Which of 11 crystals that contain tungsten has a transverse speed of sound of 2.09 km/s, within 0.02 km/s? The transverse speed of sound is calculated for one candidate at a time, with EAM in LAMMPS 22 Jul 2025. Earlier calculations give the volume per atom for each candidate, as shown below.

```
candidate       volume per atom (Å³)
W5Mo3 (P2)                     15.83
WMo (Cmmm)                     15.84
AlW7 (P2/m)                    16.18
WMo6 (C2/m)                    15.70
TiTaW6 (Pmmm)                  16.23
TaW2Mo (Pmmm)                  16.28
W3Mo5 (Cmm2)                   15.75
ZrTiW12 (Cmmm)                 16.27
Ta2W3Mo (Cmm2)                 16.45
Ta2PtW (Ama2)                  17.47
TaW3 (P2/m)                    16.29
```

In earlier results for crystals that contain tungsten, the volume per atom and the transverse speed of sound mostly move in opposite directions: a larger volume per atom goes with a lower transverse speed of sound. This is used to select the next candidate. We begin with W3Mo5, which gives 3.17 km/s. This is too high, so a crystal with a larger volume per atom is chosen next: Ta2W3Mo, with a volume per atom of 16.45 Å³. It gives 2.58 km/s. The result exceeds the target. The next candidate therefore has a larger volume per atom: Ta2PtW (17.47 Å³), which gives 2.09 km/s. Since this is within the tolerance, this crystal is the one that was looked for.